# A search of crystals of three elements for a prescribed band gap

The question considered here is which of 10 crystals of three elements has a band gap of 5.955 eV, within 0.200 eV. The band gap is calculated for one candidate at a time with HISS in the unnamed plane-wave code. Structural relaxation preceded these calculations and was carried out with HSE06. Known in advance for all candidates is the mean atomic mass, as listed here:

| candidate | structure | mean atomic mass (u) |
|---|---|---|
| Mg2Hg3Te5 | I-4m2 | 128.8 |
| Cd5S4O | I-4m2 | 70.6 |
| MgZn2P2 | P-3m1 | 43.4 |
| ScNbO4 | I4_1/a | 33.6 |
| Ag2SiSe3 | Cmc2_1 | 80.1 |
| CdSn4Se5 | I4/m | 98.2 |
| SrZrO3 | Imma | 45.4 |
| Sc2TeS2 | Immm | 56.3 |
| SnPb6S7 | R-3m | 113.3 |
| LaAlO3 | cubic perovskite | 42.8 |

The choice follows a trend seen in earlier results for crystals of three elements, in which a higher mean atomic mass mostly goes with a smaller band gap. For Mg2Hg3Te5, the first candidate, the calculation yields 1.332 eV. Being too low, this result points to a crystal with a lower mean atomic mass. The choice falls on Sc2TeS2 (56.3 u), which yields 2.008 eV. A lower mean atomic mass is called for, as the last value was too low. For ScNbO4, with a mean atomic mass of 33.6 u, the calculation gives 5.873 eV. This crystal is the one sought, and the search concludes after three runs.